The biaxial strain in the (100) plane at which BaSi6N8 (Imm2) reaches the density I was after

My question here is simple: what biaxial strain in the (100) plane brings the density of BaSi6N8 (Imm2) to 3.84 g/cm³, give or take 0.01 g/cm³? To find out, I ran PBE calculations in VASP. Only the following settings could be computed: -1, -0.5, 0, +0.5 and +1 %.

I began with 0 %, which gives 3.79 g/cm³. So far the value was too low. It is well established that stretching a crystal usually lowers its density, so the next setting to try was -1 %, and it gave 3.84 g/cm³. This is within the tolerance, so the search is over.